# Selecting from crystals of the Cu3Au type a crystal of given density of states near the Fermi level

Among 9 crystals of the Cu3Au type, we seek one whose density of states near the Fermi level is 0.234 states/eV per atom within 0.040 states/eV per atom, calculating candidates one by one with r2SCAN+D3(BJ) in VASP.

From earlier work, the volume per atom is available for each of the candidates, and is collected in the following table.

```
candidate  volume per atom (Å³)
La3Pb                      32.0
La3Al                      30.2
LaIn3                      26.6
Ag3Au                      16.9
La3In                      31.9
MgAg3                      17.0
Ag3Sn                      18.4
LaPb3                      29.5
La3Sn                      31.3
```

Earlier results for crystals of the Cu3Au type show that those with a larger volume per atom mostly have a higher density of states near the Fermi level, and this guides the choice of candidate.

The calculation for La3Pb, the first candidate, yields 1.385 states/eV per atom.

The next candidate, MgAg3, has a smaller volume per atom, namely 17.0 Å³, since the last result was too high. Its value is 0.271 states/eV per atom.

The target of 0.234 states/eV per atom is matched to within the tolerance, and the search among the crystals stops here.